A crystal with a set minimum direct gap, chosen from crystals of three elements

The task is to find, among 13 crystals of three elements, a crystal whose minimum direct gap lies within 0.10 eV of 0.43 eV. Candidates are calculated one after the other with WC in FLEUR. Before these calculations, the structures were relaxed with PBE. For every candidate, the mean atomic mass is known in advance. The values are as follows.

```
candidate,mean atomic mass (u)
TiGeO4 (Pmmm),30.75
ZnCd3Te4 (P-43m),114.13
PbTiO3 (P4mm),60.61
BaCaO2 (P4/mmm),52.35
Zn3CdF8 (Pm-3m),38.38
SrHfO3 (cubic perovskite),62.82
BaPbO2 (P4/mmm),94.13
Cd4SeS3 (Pmm2),78.10
ZnCd2Se3 (I-4m2),87.85
Ga2CS (R3m),45.88
Zn4CdS5 (R3m),53.42
Al2GaAs3 (P3m1),58.08
Mg2AsI (R3m),62.61
```

Since earlier results for crystals of three elements show that those with a higher mean atomic mass mostly have a smaller minimum direct gap, the mean atomic mass of each candidate offered a guide to where its minimum direct gap would lie.

For the first candidate, Al2GaAs3, the calculated minimum direct gap is 0.83 eV. With the value too high, a candidate with a higher mean atomic mass follows. Mg2AsI, whose mean atomic mass is 62.61 u, gives 0.64 eV. The result lies above the target. The next candidate therefore has a higher mean atomic mass: SrHfO3, at 62.82 u, which gives 3.90 eV. Against the rule of thumb, SrHfO3 took the result further from the target. The mean atomic mass is therefore not all that matters, and the search proceeds. With the value too high, a candidate with a higher mean atomic mass follows. ZnCd3Te4, whose mean atomic mass is 114.13 u, gives 0.53 eV. The search ends here, as this crystal is the one that was looked for.